### Finding the pressure that gives ScAgC2 (P4/nmm) a chosen mean nearest-neighbour distance

For ScAgC2 (P4/nmm), the question is which pressure brings the mean nearest-neighbour distance to 1.8035 Å, within 0.0008 Å. Runs with PBE in VASP settle it. Calculations are available only at the following settings: 0, 2, 4 and 6 GPa.

A first calculation at 0 GPa yields 1.8098 Å. The value so far is too high. Since pressure usually brings the atoms closer together, the next setting lies on the side that corrects this, and it is 4 GPa. It gives 1.7986 Å.

A linear estimate from the last two runs places the target near 2.2 GPa. We take the nearest available setting, 2 GPa, and obtain 1.8040 Å. The target of 1.8035 Å is thus met within the tolerance, and the search ends.